Which of 13 crystals with the rock-salt structure has a minimum direct gap of 1.0 eV, within a tolerance of 0.2 eV? To answer this, the minimum direct gap is computed for each candidate in turn with r2SCAN in VASP 6.6.1. Prior to these calculations, the structures were relaxed with PBE. The table below gives the mean atomic mass, known in advance, for every candidate.

| candidate | mean atomic mass (u) |
|---|---|
| PbTe | 167.4 |
| MgS | 28.2 |
| RbF | 52.2 |
| BaTe | 132.5 |
| SrO | 51.8 |
| AgCl | 71.7 |
| PbSe | 143.1 |
| TlBr | 142.1 |
| InN | 64.4 |
| AlN | 20.5 |
| ScN | 29.5 |
| BaSe | 108.2 |
| CdS | 72.2 |

The choice of candidates rests on earlier findings for crystals with the rock-salt structure, according to which their mean atomic masses and minimum direct gaps mostly vary in opposite directions.

Starting with ScN, the calculated minimum direct gap amounts to 1.3 eV. Since the value exceeds the target, the search turns to a crystal with a higher mean atomic mass, namely SrO (51.8 u). The result is 3.9 eV. The calculation for SrO departs from the target rather than approaching it. This indicates that other factors besides the mean atomic mass play a part. The search goes on. As the result is too high, BaTe is chosen next, its mean atomic mass of 132.5 u being higher. It produces 2.3 eV. The value lies above the target. The next candidate is therefore PbTe, with a higher mean atomic mass of 167.4 u, and its calculation yields 1.1 eV. The result matches the target of 1.0 eV, so this crystal is the one sought, found after four runs.